Our goal is a volume per atom of 16.4 Å³ for Li2CdPd (Heusler), within 0.2 Å³, and the setting we can change is the share of Pd replaced by Sn. We find it by running PBEsol calculations in GPAW 26.7.0. Before we look for an answer, keep in mind that calculations can only be run at a fixed set of settings, namely 0, 25, 50, 75 and 100 %.

To start, we run the calculation at 100 %. It gives 18.1 Å³. With 50 %, the next run gives 16.3 Å³. We chose this setting because the first run, made at one end of the range, gave a value that was too high, which leaves only the settings on one side. This is within the tolerance, so we stop. In total the search needed two runs.